Looking through films with (110) faces to match a required electron affinity

The question was which of 16 films with (110) faces would reach an electron affinity of 3.3 eV, to within 0.2 eV. To answer it, the electron affinity was calculated for one candidate after another with PBEsol, using Quantum ESPRESSO.

Before the search, the band gap of each candidate was collected from earlier calculations:

| candidate | crystal structure | film | band gap (eV) |
|---|---|---|---|
| SiN2(110) | Pa-3 | 7.9 Å | 0.327 |
| SrCaS2(110) | – | 8 Å, Ca at the surface | 2.234 |
| Mg4ZnO5(110) | I4/m | 14.2 Å | 2.516 |
| KTi2AlO6(110) | Amm2 | 4.3 Å | 3.279 |
| Al2SbAs(110) | – | 9 Å, As at the surface | 0.797 |
| NaI(110) | rock salt | 11.3 Å | 3.171 |
| Cs2InAgF6(110) | Fm-3m | 6.4 Å | 2.517 |
| TaBO4(110) | I4_1/amd | 6.6 Å | 3.378 |
| Sn(110) | diamond | 4.6 Å, H-capped | 1.329 |
| PdPtS2(110) | Pmm2 | 15.1 Å | 0.186 |
| Si3Sn(110) | C2/m | 7.7 Å, H-capped | 1.528 |
| LiF(110) | rock salt | 9.9 Å | 6.167 |
| In3As2P(110) | – | 13 Å, P at the surface | 0.550 |
| C(110) | diamond | 5.0 Å, H-capped | 2.345 |
| In2AsP(110) | I-42d | 8.5 Å | 1.043 |
| NaBr(110) | rock salt | 12.6 Å | 3.645 |

Since earlier results for films with (110) faces mostly paired a larger band gap with a smaller electron affinity, this was used to decide which candidate to try. First, C(110) was calculated, giving an electron affinity of 1.2 eV. Since the result was below the target, I moved to a smaller band gap and took PdPtS2(110) (0.186 eV). This gave 5.3 eV. A straight line through the last two results put the target at a band gap of about 1.239 eV. Of the remaining candidates, Sn(110) came closest, with 1.329 eV, and it gave 3.6 eV. A linear estimate from the last two results placed the target at a band gap of about 1.531 eV. The nearest candidate left was Si3Sn(110) (1.528 eV), which gave 3.4 eV. Since this was close enough to 3.3 eV, this crystal was the one looked for and the search ended after four runs.